### Exercise: the share of Cd replaced by Mg that gives ZnCdO2 (P3m1) a chosen volume per atom

Find the share of Cd replaced by Mg at which ZnCdO2 (P3m1) has a volume per atom of 12.6 Å³, within 0.1 Å³. The runs use SevenNet-0 in SevenNet. The available settings are limited to 0, 33.3, 66.7 and 100 %.

Start at 33.3 %: the result is 13.8 Å³. Too high. A single run does not tell the direction, so we try 66.7 % as well and get 13.0 Å³. Not far enough yet. The next run, further along at 100 %, gives 12.3 Å³. The search ends without a match: 66.7 % and 100 % are neighbouring settings whose results bracket 12.6 Å³, yet both miss the tolerance. Closest is 100 % (12.3 Å³). Linear interpolation places 12.6 Å³ at about 86 %.

The runs are listed below in the order in which they were made.

```
share replaced (%),volume per atom (Å³)
33.3,13.8
66.7,13.0
100,12.3
```